For WMoO6 (P4cc), the task is to tune the biaxial strain in the (110) plane until the strain normal to the plane is 0.5 % to within 0.1 %. The calculations were done with PBEsol in the unnamed code. Only -2, -1, +1 and +2 % are available as settings for the runs, so intermediate values can't be checked directly.

At -2 %, the first calculation comes out at -0.8 %. Since the first run used an extreme setting and its value was too low, the search can only move one way from there. The next run, with +1 %, gave 0.5 %. That's within the tolerance, so the search is done.